Finding the biaxial strain in the (100) plane that gives Ba2Ca2Cu3HgO8 (P4/mmm) a target strain normal to the plane

The target here is a strain normal to the plane of -0.73 % for Ba2Ca2Cu3HgO8 (P4/mmm), accepted within 0.09 %. Runs at different values of the biaxial strain in the (100) plane are calculated with PBEsol in VASP until one meets it. Calculations are possible at -1.5, -0.75, +0.75 and +1.5 %. Settings in between these values are not covered.

A first run is made at -0.75 %. It gives 0.48 %. So far the value is too high. It is known that a crystal that is stretched in a plane usually gets thinner across it, and this points to +1.5 % as the next setting. The run there returns -0.91 %. The target lies between the results at -0.75 % and +1.5 %, so the next run is at +0.75 %, between the two. It gives -0.47 %. No available setting meets the tolerance. The neighbouring settings +0.75 % and +1.5 % give results on either side of -0.73 %, and of the two, +1.5 % comes closest with -0.91 %. Interpolating linearly between them places the target near +1.19 %.